Among 10 crystals of space group P2_1/c, we seek one with a formation energy of −1.14 eV/atom, allowing a deviation of 0.05 eV/atom. Each candidate is calculated separately with PBE+D3(BJ), using GPAW. The table below gives the mean atomic mass of each candidate, which was already known before the search began.

| candidate | mean atomic mass (u) |
|---|---|
| P2Te3 | 88.9 |
| BiSe | 144.0 |
| As2S3 | 49.2 |
| As2Se3 | 77.4 |
| CuAgF4 | 41.2 |
| AsCl5 | 42.0 |
| LiAuI4 | 118.6 |
| As2O3 | 39.6 |
| VOF3 | 24.8 |
| BiTeI | 154.5 |

Since earlier results for crystals of space group P2_1/c show that those with a higher mean atomic mass mostly also have a higher formation energy, the mean atomic mass served as a guide in choosing the next candidate.

The search starts with P2Te3, whose formation energy comes out at 0.18 eV/atom. Since the value lies above the target, the search moves to a lower mean atomic mass and takes VOF3 (24.8 u), which yields −2.55 eV/atom. From a straight line through the previous two points, the target should correspond to a mean atomic mass of about 57.9 u. The candidate nearest to this is As2S3, with 49.2 u, which gives −0.21 eV/atom. According to a linear estimate based on the last two results, a mean atomic mass of about 39.5 u should meet the target. Of the remaining candidates, As2O3 lies closest at 39.6 u, and the calculation returns −1.15 eV/atom. This crystal is the one that was looked for, and the search stopped here.